**Screening of crystals of three elements for a target Debye temperature**

The search concerns which of 10 crystals of three elements has a Debye temperature of 325.8 K to within 20.0 K. Candidates are evaluated one by one using PBEsol in the unnamed code. Earlier calculations provide the mean nearest-neighbour distance of every candidate, and these values are collected below.

```
candidate	structure	mean nearest-neighbour distance (Å)
AlCuPt2	I4/mmm	2.63
AlIn6Sb7	R3	2.77
NbSi3C4	P3m1	1.92
Pd6SiGe2	P-62m	2.49
MgCdO2	P4/nmm	2.12
Ge3Sn3N8	Imm2	2.00
Hf3VN4	Pm-3m	2.22
BaTiSe3	cubic perovskite	2.70
Pb2TeO5	C2/m	2.02
Ti4C3N	Pm-3m	2.13
```

Among crystals of three elements, a lower Debye temperature has mostly been found together with a larger mean nearest-neighbour distance in earlier work. The selection is guided accordingly.

The search begins with NbSi3C4, for which a Debye temperature of 737.0 K is calculated. The result lies above the target, and the next candidate is therefore AlCuPt2, whose mean nearest-neighbour distance is larger at 2.63 Å. A value of 331.4 K is obtained. With this value, the target of 325.8 K is reached, and this crystal was taken as the answer after two runs.